The aim is to find which of 14 crystals that contain sodium has a Debye temperature of 201.2 K, within 10.0 K, calculating one candidate at a time with PBEsol in VASP.

Listed here is mean nearest-neighbour distance for the candidates, as found in earlier calculations.

| candidate | mean nearest-neighbour distance (Å) |
|---|---|
| NaLiAg2Se2 (P4mm) | 2.7672 |
| NaScF4 (R-3m) | 2.1240 |
| NaAgBr2 (R-3m) | 2.8760 |
| NaYO2 (R-3m) | 2.3358 |
| NaFeAs (P4/nmm) | 2.5260 |
| NaAgCl2 (P4/mmm) | 2.7447 |
| NaNbO3 (R-3) | 1.9863 |
| NaSbTeSe (P2/m) | 2.9754 |
| NaLi3Te2 (Pn-3m) | 2.9041 |
| Na2TiO3 (Immm) | 2.0578 |
| NaTiSnBiO6 (R3) | 2.0547 |
| Na3LiTe2 (Pn-3m) | 3.0730 |
| NaAlSe2 (I-42d) | 2.5163 |
| NaHg3 (Cu3Au type) | 3.2038 |

For crystals that contain sodium, earlier results indicate that Debye temperature mostly falls where mean nearest-neighbour distance is larger. The search uses this to pick candidates. The search begins with NaYO2, which gives 495.0 K. Since the result is above the target, Na3LiTe2 is chosen next for its larger mean nearest-neighbour distance of 3.0730 Å. Its result is 198.2 K. With this result the crystal that was looked for has been found.